# GeSb2Te2Se2 (R3m) and biaxial strain in the (0001) plane: a step-by-step search for a wanted density

Our question is at what biaxial strain in the (0001) plane the density of GeSb2Te2Se2 (R3m) reaches 6.164 g/cm³, allowing a tolerance of 0.008 g/cm³. To answer it, we run calculations with rev-vdW-DF2 in VASP. Only -1.6, -0.8, 0, +0.8 and +1.6 % are available as settings for the runs, and any answer must be chosen from among them.

A first run at 0 % gives us 6.074 g/cm³. Since the result so far is too low and since stretching a crystal usually lowers its density, the sensible next step is -1.6 %. Running it gives 6.159 g/cm³. That result is close enough to the target, 6.164 g/cm³, and the search ends after two runs.